The task is to find the strain along [0001] under uniaxial stress at which Y2C (R-3m) has a Drude plasma energy of 2.61 eV, within 0.01 eV, using PBEsol in GPAW 26.7.0. Calculations are available only at -3, -1.5, 0, +1.5 and +3 %.

The first run, at 0 %, gives 2.59 eV.

The result lies below the target, and one run cannot tell which way to move. Trying +1.5 % gives 2.61 eV. That is close enough to 2.61 eV. The search needed two runs in all.